We want the biaxial strain in the (001) plane at which ReMo2S6 (Cm) has a density of states near the Fermi level of 0.442 states/eV per atom. A tolerance of 0.010 states/eV per atom is allowed. The runs use PBE+D3(BJ) in VASP. The setting is limited to a fixed set. It can take -4.5, -3, -1.5 and 0 %, and nothing in between.

Starting at 0 % gives 0.487 states/eV per atom. The first run used the setting at one end of the range, and its value came out too high. Only settings on one side remain, so -1.5 % is next. It gives 0.418 states/eV per atom. Result: no setting works. -1.5 % and 0 % sit next to each other and bracket 0.442 states/eV per atom. Neither is close enough. The nearest is -1.5 % at 0.418 states/eV per atom. Interpolating linearly between them gives about -1.0 %.